The question is at which strain along [110] under uniaxial stress the transverse strain of VInO4 (I4_1/a) reaches 0.669 %, within 0.070 %. Calculations with MACE-MPA-0 in MACE provide the answer. Calculations are available only at -1.5, -0.75, +0.75 and +1.5 %, so the search is confined to these settings.

At +1.5 %, the initial run yields −0.726 %. Because a crystal that is stretched in one direction usually shrinks across it, a result that is too low points to the side of the range where +0.75 % lies, and the run at that setting gave −0.358 %. Drawing a straight line through the last two points suggests a setting of about −1.34 %. The calculation at −1.5 %, the nearest possible value, gives 0.677 %. That result falls within the tolerance, which brought the search to an end.